## Finding the share of S replaced by Se at which TaNbWS6 (Cm) has a desired mean nearest-neighbour distance

Using the unnamed code with PBE+D3(BJ), we searched for the share of S replaced by Se that brought the mean nearest-neighbour distance of TaNbWS6 (Cm) to 2.463 Å, within a tolerance of 0.006 Å. Only the settings 0, 33.3, 66.7, 83.3 and 100 % were available for the calculations.

The starting point was 100 %, with a result of 2.561 Å. With the first result too high at an end of the available range, all remaining candidates lay on a single side. 83.3 % was tried next and gave 2.520 Å.

A straight line through the last two runs reached the target at about 60 %. The nearest available setting, 66.7 %, gave 2.490 Å. Since the last change was in the correct direction but too small, we continued to 33.3 % and obtained 2.463 Å. The target of 2.463 Å was thus met within the tolerance, and no further runs were made.